### Searching crystals with the rock-salt structure for a target density

Among 12 crystals with the rock-salt structure, one with a density of 8.8 g/cm³ to within 0.2 g/cm³ is sought. Each candidate in turn is calculated with PBEsol+D3(BJ)+ATM in GPAW.

The following table gives the known mean atomic mass of every candidate.

```
candidate,mean atomic mass (u)
KF,29.0
ZrC,51.6
NiO,37.3
PbTe,167.4
AgCl,71.7
KBr,59.5
KI,83.0
CoO,37.5
LiCl,21.2
CaO,28.0
MgS,28.2
HfC,95.3
```

Previous results for crystals with the rock-salt structure show mean atomic mass and density rising mostly together, those with a higher mean atomic mass having a higher density. This guides the selection. The search starts with KI, which gives 3.4 g/cm³. Too low a result calls for a higher mean atomic mass. The choice falls on PbTe, whose mean atomic mass is 167.4 u, and it gives 8.7 g/cm³. The value matches 8.8 g/cm³ within the tolerance, so this is the crystal sought.